Search over 11 films that contain cadmium for a minimum direct gap of 1.5 eV, within 0.1 eV. One PBE calculation per candidate, run in VASP 6.6.1.

The candidates and their mean nearest-neighbour distances, as found in earlier calculations, are as follows.

| candidate | crystal structure | film | mean nearest-neighbour distance (Å) |
|---|---|---|---|
| Zn3Cd2TeSe4(100) | Imm2 | 6.3 Å | 2.529 |
| ZnCdO2(11-20) | R3m | 3.4 Å | 1.919 |
| LiCdAs(110) | half-Heusler | 8.9 Å | 2.691 |
| Cd2AsBr(11-20) | P3m1 | 6.7 Å | 2.628 |
| MgZn2CdTe4(010) | Cm | 6.7 Å | 2.681 |
| HfCdO3(001) | C2/m | 14.1 Å | 2.065 |
| Mg3CdO4(010) | Cm | 8.4 Å | 1.976 |
| Zn4CdSeS4(11-20) | R3m | 7.9 Å | 2.340 |
| CdS(110) | zinc blende | 12.6 Å | 2.523 |
| HfAl2CdO6(11-20) | P-3m1 | 6.8 Å | 1.881 |
| Cd3TeSeS(010) | Imm2 | 6.6 Å | 2.621 |

The choice of candidates follows a trend seen earlier for films that contain cadmium. Those with a larger mean nearest-neighbour distance mostly have a smaller minimum direct gap.

Run 1, LiCdAs(110): 0.5 eV. Too low. HfCdO3(001), whose mean nearest-neighbour distance is 2.065 Å, is smaller in mean nearest-neighbour distance and gives 2.6 eV. Drawing a straight line through the last two results gives about 2.393 Å for the mean nearest-neighbour distance. Of those left, Zn4CdSeS4(11-20) (2.340 Å) is nearest: 2.0 eV. A linear estimate puts the target at a mean nearest-neighbour distance of about 2.569 Å. Zn3Cd2TeSe4(100) comes nearest with 2.529 Å and yields 1.5 eV. That is within the tolerance around the target of 1.5 eV, so this crystal is the answer. The search took four runs.